# Screening of crystals that contain silicon for a chosen value of the minimum direct gap

The aim is to find, among 12 crystals that contain silicon, one with a minimum direct gap of 4.86 eV to within 0.20 eV. I compute the minimum direct gap for one candidate at a time using PBE in CP2K 2026.2. The geometries come from an earlier relaxation with r2SCAN, not from the method used for the properties. I use the known mean atomic mass of the candidates, given below, to guide the search.

```json
[
  {"candidate": "OsSi (P2_13)", "mean atomic mass (u)": 109.16},
  {"candidate": "TiSi2O6 (C2/c)", "mean atomic mass (u)": 22.23},
  {"candidate": "ZrSi2C3 (I-4m2)", "mean atomic mass (u)": 30.57},
  {"candidate": "Si2GeSnO8 (P3m1)", "mean atomic mass (u)": 31.29},
  {"candidate": "Zn2SiGeN4 (P2_1)", "mean atomic mass (u)": 35.94},
  {"candidate": "RbAlSiO4 (P6_3)", "mean atomic mass (u)": 29.22},
  {"candidate": "SiO2 (I-42d)", "mean atomic mass (u)": 20.03},
  {"candidate": "SiC (wurtzite)", "mean atomic mass (u)": 20.05},
  {"candidate": "Si7GeC8 (P3m1)", "mean atomic mass (u)": 22.83},
  {"candidate": "Y2HfSiO7 (Cm)", "mean atomic mass (u)": 45.13},
  {"candidate": "SiGeSnS6 (Cc)", "mean atomic mass (u)": 45.75},
  {"candidate": "Si2GeSnS8 (P3)", "mean atomic mass (u)": 42.00}
]
```

For crystals that contain silicon, earlier results indicate that the minimum direct gap is mostly smaller where the mean atomic mass is higher. This guides my choice.

I start with Si2GeSnS8, whose minimum direct gap comes out as 1.08 eV.

Too low. A crystal with a lower mean atomic mass comes next, namely SiO2 at 20.03 u, which gives 6.64 eV.

A straight line through the last two results puts the target at a mean atomic mass of about 27.06 u. Of the remaining candidates, RbAlSiO4 (29.22 u) comes closest and gives 4.82 eV.

The calculation for RbAlSiO4 gives 4.82 eV and thus meets the target. In total, I needed three runs.